### Adjusting pressure to reach a specified lattice parameter c in MoSnS4 (Imma)

Target: a lattice parameter c of 10.5280 Å (tolerance 0.0100 Å) for MoSnS4 (Imma), to be reached by adjusting the pressure. Method PBEsol, code VASP. The available settings are 0, 0.5, 1 and 1.5 GPa, and runs at any other setting are not possible.

A first calculation at 0 GPa yields 10.6053 Å. Because pressure usually shortens the lattice parameters, a value that is too high calls for a move toward 0.5 GPa. That run gives 10.5487 Å. The direction was right, but the step was too short. Continuing to 1 GPa gives 10.4972 Å. The search ends without a match. Interpolating linearly between 0.5 GPa and 1 GPa puts 10.5280 Å near 0.70 GPa, but no available setting lies there. 0.5 GPa comes closest, at 10.5487 Å.